# Finding the strain along [100] under uniaxial stress that gives Cu2SiS3 (Cmc2_1) the wanted minimum direct gap

To find out which strain along [100] under uniaxial stress brought the minimum direct gap of Cu2SiS3 (Cmc2_1) to 1.49 eV (within 0.01 eV), I did a series of calculations in CP2K 2026.2 with LDA. The calculations could only be run at -2, -1, 0, +1 and +2 %.

My first run was at 0 %. It gave 1.45 eV.

The result fell short of the target, and I did not yet know which way to go, so I ran -2 % next to find out. It gave 1.39 eV.

From a linear estimate based on the last two runs, the target lay at about +1.3 %. I used +1 %, the nearest setting available, and got 1.47 eV.

Drawing a straight line through the last two results put the target at roughly +1.8 %, so I ran the closest available setting, +2 %. It gave 1.49 eV.

With that run inside the tolerance, the search was complete after four runs.